The question for SnSe2 (CdI2 type) is at which shear strain between [11-20] and [1-100] its mean nearest-neighbour distance reaches 2.713 Å, within 0.002 Å. We are answering it with PBE+D3(BJ) calculations in GPAW 26.7.0. For now, the set of settings we can run is limited to 0, +2.25, +4.5 and +6.75 %.

Starting from +6.75 %, we get 2.686 Å. A value that is too low from the very end of the range narrows things down to one side. Our next run therefore used +2.25 %, and it returned 2.713 Å. We are now within the tolerance of the target, so no further runs are needed. In total the search took two runs.